Calculations with r2SCAN+D3(BJ) in VASP are used to identify the strain along [010] under uniaxial stress that brings the density of Mo4Te6SeS (Pm) to 7.319 g/cm³, within 0.004 g/cm³. Results can be obtained at -1, -0.5, 0, +0.5 and +1 %, and at no other settings.

An initial calculation at 0 % yields 7.360 g/cm³.
The result so far is too high. The relation that stretching a crystal usually lowers its density determines the side on which the search continues, and the calculation at +0.5 % yields 7.338 g/cm³.
According to a linear estimate from the last two runs, the target lies at about +0.93 %. The calculation is carried out at +1 %, the nearest available setting, and produces 7.318 g/cm³.
This agrees with the target within the tolerance, so no further calculation is required.